The task is to identify which of 11 crystals that contain yttrium has a density of 6.647 g/cm³, within 0.200 g/cm³. The density is calculated with PBEsol in VASP 6.6.1, one candidate at a time.

The candidates are listed below together with their mean atomic mass, which is known beforehand.

| candidate | structure | mean atomic mass (u) |
|---|---|---|
| YAl3N4 | R-3m | 28 |
| YHfN2 | P4/mmm | 74 |
| LaYSc2O6 | P-3m1 | 41 |
| Y2HfTiO7 | Imma | 47 |
| YAuPb | half-Heusler | 164 |
| YScAl2O6 | R32 | 28 |
| Y2AlGaO6 | P-6m2 | 37 |
| YAl3B2N6 | P3m1 | 23 |
| NaYGe2O6 | P4/mmm | 35 |
| YRhAs | I4_1md | 89 |
| NaLi2Y3S6 | C2/m | 41 |

For crystals that contain yttrium, earlier results indicate that the density is mostly higher where the mean atomic mass is higher. This trend is used to choose the next candidate.

1. YAl3B2N6 is calculated first. Its density is 3.657 g/cm³.
2. Since the result is too low, the search moves to a higher mean atomic mass. The candidate YHfN2, whose mean atomic mass is 74 u, gives 9.733 g/cm³.
3. The last two results, joined by a straight line, point to a mean atomic mass of about 48 u. Calculation for the nearest remaining candidate, Y2HfTiO7 with 47 u, returns 6.419 g/cm³.

The screening stops here without a result. Taken together, the computed values and the selection rule indicate a mean atomic mass between 47 u and 74 u for the wanted crystal, and none of the candidates still untried lies in that range. The value closest to the target of 6.647 g/cm³ was 6.419 g/cm³, obtained for Y2HfTiO7.